Question: which of 9 point defects in crystals that contain gallium has a substitution energy of 0.527 eV, within 0.070 eV? The substitution energy is calculated for one candidate at a time with r2SCAN in VASP.

Known change in volume per atom per candidate, taken from previous calculations:

```
candidate,crystal structure,defect,change in volume (%)
GaInTe2,R-3m,"Ge-doped, cell of 28 atoms",0.411
SrGaSiH,P3m1,"Al-doped, cell of 36 atoms",0.213
GaInAs2,R3m,"Sn-doped, cell of 28 atoms",1.061
AlGaInBSb4,Cm,"Pb-doped, cell of 32 atoms",2.339
GaIn3As4,R3m,"Al-doped, cell of 32 atoms",0.089
SrAl2GaAs,P3m1,"Si-doped, cell of 30 atoms",-0.574
LiGa2Ni,Heusler,"Cu-doped, cell of 32 atoms",0.956
Al2GaN3,C222,"C-doped, cell of 24 atoms",1.274
AlGa3SbAs3,Amm2,"Hg-doped, cell of 32 atoms",1.060
```

Guide for the search: in point defects in crystals that contain gallium, earlier results pair a larger change in volume per atom mostly with a higher substitution energy.

First candidate: Si-doped SrAl2GaAs, with a substitution energy of -0.177 eV. Being below the target, this result points to a crystal with a larger change in volume per atom. Al-doped GaIn3As4, whose change in volume per atom is 0.089 %, gives -0.364 eV. Contrary to the expected trend, Al-doped GaIn3As4 ends up further from the target. The change in volume per atom does not account for everything. Since the value is below the target, Ge-doped GaInTe2 follows, with its larger change in volume per atom of 0.411 %. It gives 0.500 eV. That matches the target within tolerance. The search ends with this crystal.